Which biaxial strain in the (0001) plane gives Mo2TeSe3 (P3m1) a minimum direct gap of 1.18 eV, within 0.01 eV? Each run is an LDA calculation in FLEUR. Before the calculations, each structure was relaxed using PBE+D3(BJ). Only the settings -1, -0.5, 0, +0.5 and +1 % are open for runs.

First run at 0 %: 1.13 eV. Too low. One run does not show which way to go, so a second run is made at -1 %: 1.20 eV. On a straight line through the last two runs, the target falls at about -0.71 %. The run at -0.5 %, closest to that, gives 1.18 eV. That is near enough to 1.18 eV, so the search ends after three runs.

Each run from the text above is listed below in the sequence in which it was done.

```
strain (%),minimum direct gap (eV)
0,1.13
-1,1.20
-0.5,1.18
```